Calculations with PET-OMat-S in UPET determine the biaxial strain in the (001) plane that brings the in-plane stress of Si2GeC (P-4m2) to 1.4 GPa within 0.3 GPa. Of all settings, only -2, -1, +1 and +2 % can be used for runs.

Run 1 at +2 %: 2.9 GPa. Current value: too high. Because more stretching needs more tensile stress, the search moves to -1 % and obtains -1.4 GPa. A straight line through the last two runs reaches the target at about +1.0 %. The nearest available setting, +1 %, gives 1.2 GPa. The search is complete after three runs, as this result lies within tolerance.